### Setting the minimum direct gap of Ge3N4 (P6_3/m) by adjusting the biaxial strain in the (11-20) plane

We look for the biaxial strain in the (11-20) plane that brings the minimum direct gap of Ge3N4 (P6_3/m) to 3.50 eV, allowing a deviation of 0.03 eV. Each run uses HSE06 in VASP. Calculations can only be carried out at the following settings: 0, +1, +2 and +3 %.

Starting at 0 %, we obtain 3.84 eV. Next comes +2 %, which gives 3.58 eV. It is chosen because the first run, made at the extreme setting, gave a value that was too high, so only settings on the opposite side are left to try. The linear estimate from the last two runs is about +2.6 %. The closest setting we can use is +3 %, and there the result is 3.43 eV. Since +2 % and +3 % are neighbouring settings whose results enclose the target of 3.50 eV, and neither result falls within the tolerance, no available setting meets the target. We report +3 %, which comes closest with 3.43 eV. A straight line between the two results puts the target at about +2.5 %.